Search over thickness of a film with (10-10) faces for a specified band gap of InP (wurtzite)

The question is at which thickness of a film with (10-10) faces the band gap of InP (wurtzite) reaches 1.700 eV, within 0.040 eV. Calculations with LDA in GPAW 26.7.0 are used to answer it. It should be recorded that runs were possible at 3.6, 7.1, 10.7 and 14.3 Å and at no other settings.

The series began at 14.3 Å, with a result of 0.893 eV. Since the first run already sat at the end of the range and fell short of the target, the only settings left to test are on the opposite side. Setting 10.7 Å was taken next and gave 0.991 eV. The change was in the right direction but insufficient, so the setting was moved further, to 7.1 Å. It gave 1.145 eV. The result moved towards the target without reaching it. A run further on, at 3.6 Å, gave 1.710 eV. The result agrees with the target of 1.700 eV within the tolerance, so no further runs are needed. The search took four runs.

A complete record of the runs, arranged in the order in which they were performed, is given below.

```
thickness (Å),band gap (eV)
14.3,0.893
10.7,0.991
7.1,1.145
3.6,1.710
```